Dependence of the mean nearest-neighbour distance of Al2GaInN4 (I-4) on pressure

At which pressure does the mean nearest-neighbour distance of Al2GaInN4 (I-4) reach 1.9103 Å, within 0.0020 Å? PBEsol calculations in the unnamed plane-wave code are used to find out. Runs are available only at 0, 2.5, 5, 7.5 and 10 GPa.

The search starts at 0 GPa, where the value is 1.9341 Å. The result so far is too high. Since pressure usually brings the atoms closer together, the next run uses 2.5 GPa, which gives 1.9254 Å.

A straight line through the last two runs reaches the target at about 6.8 GPa. The nearest available setting, 7.5 GPa, gives 1.9093 Å. The value falls inside the tolerance, and the search ends here.